### Target band gap for InN (wurtzite): search over thickness of a film with (10-10) faces

The aim is to find the thickness of a film with (10-10) faces at which the band gap of InN (wurtzite) reaches 1.34 eV, within 0.03 eV. This is determined by calculations with HSE06 in VASP 6.6.1. All structures were relaxed with r2SCAN before these calculations. Calculations are available only at the following settings: 6.1, 9.2, 12.3 and 15.3 Å.

Starting at 12.3 Å, the calculation returns 0.88 eV. This is below the target, and a single run does not show which way to go, so a second run is made at 15.3 Å. It gives 0.82 eV. The direction of the last step was wrong. Reversing it, the next run at 9.2 Å gives 1.00 eV. The direction was correct but the step too small. Continuing to 6.1 Å gives 1.34 eV. This meets the target within the tolerance. In total, four runs were needed.

The table below lists all runs described above, in the order in which they were made.

| thickness (Å) | band gap (eV) |
|---|---|
| 12.3 | 0.88 |
| 15.3 | 0.82 |
| 9.2 | 1.00 |
| 6.1 | 1.34 |